At which biaxial strain in the (001) plane does the volume per atom of KPH2SO3 (Cm) come to 14.33 Å³, within 0.03 Å³? I tried to answer this with PBEsol calculations in VASP. I could only run the calculations at 0, +1, +2 and +3 %, so the answer has to come from those settings.

The first calculation, at +3 %, comes out at 14.79 Å³.

So far the value was too high. It is well established that stretching a crystal usually gives it more volume, so the next setting to try was +2 %, and it gave 14.57 Å³.

Drawing a straight line through the last two results, I expect the target near +0.9 %. I ran the closest available setting, +1 %, and got 14.35 Å³.

That result lies within the tolerance, so three runs were all it took.